We want to find the biaxial strain in the (001) plane at which Ti4Si3Ge (P2/m) has a density of 4.838 g/cm³, to within 0.010 g/cm³. The calculations are done with PBEsol in GPAW. No settings other than -1.2, 0, +1.2 and +2.4 % can be used for a run.

We begin with 0 %, which yields 4.957 g/cm³. Known from physics: stretching a crystal usually lowers its density. With the current value too high, the search moves to +2.4 % and obtains 4.832 g/cm³. With this, the target of 4.838 g/cm³ is met within the tolerance, and the search stops. For reference, interpolation between the runs gives about +2.28 % for exactly 4.838 g/cm³.